Which biaxial strain in the (0001) plane gives the target mean nearest-neighbour distance in NbN (NiAs type)

For NbN (NiAs type), the mean nearest-neighbour distance is to be brought to 2.2122 Å within 0.0009 Å by choosing the biaxial strain in the (0001) plane. Runs use PBE in SIESTA. Runs are possible only at -1, -0.5, 0, +0.5 and +1 %.

A first run is made at -0.5 %. It gives 2.2161 Å. So far the result is too high. It is known that stretching a crystal usually moves its atoms apart. The search therefore moves to -1 %, which gives 2.2116 Å.

This is close enough, and the search ends. By interpolation, the setting for exactly 2.2122 Å is about -0.933 %.